### Matching a wanted formation energy within crystals that contain lithium

Which of these 12 crystals that contain lithium has a formation energy of −0.791 eV/atom, within 0.100 eV/atom? The formation energy is calculated for one candidate at a time with AM05 in SIESTA.

Here is the volume per atom of each candidate, from earlier calculations.

```
candidate    structure  volume per atom (Å³)
LiNb2O5           Cmcm                12.548
Li2BiAsO6           R3                11.387
LiHS              Pcca                16.135
LiIn2Cu3         P-3m1                18.023
SrLi2Nb2O7      I4/mmm                11.889
Li2ClF          P4/mmm                13.177
CaLi2           I4/mmm                27.641
LiTaO3            Cmcm                14.236
NaLiNb2O6           R3                11.496
LiCdAg6         P4/mmm                16.791
Li2NbBiSe6         R-3                23.611
Li2LaYCu4P4      P-3m1                15.046
```

For crystals that contain lithium, the volume per atom and the formation energy have mostly risen together in earlier results. So we pick candidates with that in mind.

We start with LiIn2Cu3 and get 0.204 eV/atom. That is above the target. A crystal with a smaller volume per atom should help, so Li2ClF (13.177 Å³) is next, giving −2.286 eV/atom. The linear estimate is a volume per atom of about 16.087 Å³. LiHS, whose volume per atom is 16.135 Å³, comes nearest and gives −0.783 eV/atom. That fits the target of −0.791 eV/atom. The crystal is found after three runs.